Selecting from crystals of space group P3m1 by elastic constant C12

Which of 9 crystals of space group P3m1 has an elastic constant C12 of 132 GPa, within 4 GPa? The elastic constant C12 is calculated with PET-OMAD-S+D3(BJ) in UPET, one candidate at a time. Earlier calculations give the mean nearest-neighbour distance of each candidate:

\begin{tabular}{lr}
\hline
candidate & mean nearest-neighbour distance (Å) \\
\hline
W2Mo2TeSe6S & 2.5039 \\
Al3AsPN & 2.1311 \\
Sc5In3N8 & 2.1312 \\
Mg6TeSe3S2 & 2.5050 \\
AlGaIn4N6 & 2.0212 \\
Y2Al3GaN6 & 2.1315 \\
ZnSiN2 & 1.7725 \\
Ga5In3N8 & 1.9767 \\
Zn4SeS3 & 2.3108 \\
\hline
\end{tabular}

Guiding the choice is a trend from earlier results for crystals of space group P3m1: those with a larger mean nearest-neighbour distance mostly have a lower elastic constant C12. For Ga5In3N8, the first candidate, the elastic constant C12 is 114 GPa. Too low. Turning to a smaller mean nearest-neighbour distance, the next candidate is ZnSiN2 (1.7725 Å), which gives 129 GPa. This is the crystal that was looked for. It meets 132 GPa, and the search needed two runs.